The biaxial strain in the (100) plane required for a given mean nearest-neighbour distance of NaCdSb (Pnma)

The mean nearest-neighbour distance of NaCdSb (Pnma) depends on the biaxial strain in the (100) plane. The setting at which it reaches 3.023 Å, within 0.002 Å, is located here by calculations with SevenNet-0 in SevenNet. Only the settings -2.4, -1.2, 0, +1.2 and +2.4 % are accessible to calculation.

The search begins at 0 %, where the value obtained is 3.014 Å. The value obtained so far is too low. Since stretching a crystal usually moves its atoms apart, the next run is made at +2.4 %, which gives 3.036 Å. On a linear estimate from the preceding two runs, the target should be met near +1.0 %. The next run is at +1.2 %, the nearest setting available, and gives 3.024 Å. It agrees with the target of 3.023 Å within the tolerance, which concludes the search.

The table below records each run in the sequence in which it was performed.

```
strain (%),mean nearest-neighbour distance (Å)
0,3.014
2.4,3.036
1.2,3.024
```